### Finding the strain along [1-100] under uniaxial stress that sets the density of Mo2SeS3 (P3m1)

We wish to know the strain along [1-100] under uniaxial stress at which the density of Mo2SeS3 (P3m1) comes to 5.377 g/cm³, give or take 0.009 g/cm³. Calculations with rev-vdW-DF2, carried out in CP2K, will settle the question. Runs are available at -3, -1.5, 0, +1.5 and +3 % only, so the answer must be sought among these settings.

The opening run is made at +3 %, and it returns 5.346 g/cm³.

It is known that stretching a crystal usually lowers its density. With the present result too low, that points us towards +1.5 %, and the calculation there gives 5.393 g/cm³.

No available setting meets the tolerance. The target, 5.377 g/cm³, falls between the results at the neighbouring settings +1.5 % and +3 %, and the nearer of them is +1.5 %, giving 5.393 g/cm³. Interpolating linearly between the two, we would reach the target at roughly +2.0 %.